Our task is to find a crystal. It should have an effective electron mass of 0.43 mₑ, within 0.02 mₑ. The candidates are 14 crystals that contain strontium, and we calculate them one by one with PW91 in SIESTA.

Here is a table of the band gap for all candidates. The values come from earlier calculations.

| candidate | band gap (eV) |
|---|---|
| Sr4GeTe4Se (R3m) | 1.06 |
| SrTi2PbO6 (Fm-3m) | 1.87 |
| Sr3ZrHfSnO9 (Amm2) | 3.41 |
| Sr2HfPbO6 (I4/m) | 1.78 |
| Sr2TaAlO6 (P4/mmm) | 1.02 |
| Sr2ScTaO6 (P4/mmm) | 1.26 |
| BaSrH3NO6 (P-6) | 2.65 |
| Sr2HfSnO6 (I4/m) | 3.61 |
| Ba2SrHf3O9 (P4/mmm) | 3.54 |
| SrCaZr2O6 (P4/mmm) | 3.21 |
| Sr2ZrHfO6 (I4/m) | 3.74 |
| Sr6AlInN6 (P-6) | 0.47 |
| SrCaSn2O6 (P4/mmm) | 0.64 |
| SrZrAl2O6 (P4/mmm) | 1.69 |

Earlier work on crystals that contain strontium gives us a hint. If the band gap is larger, the effective electron mass is mostly larger as well. We follow this hint when choosing.

Our first choice is SrZrAl2O6. For it we obtain 0.62 mₑ. This result is too high. So we pick a crystal with a smaller band gap. We choose Sr2ScTaO6, whose band gap is 1.26 eV. It gives 0.44 mₑ. This is the crystal we were looking for. The search stops here.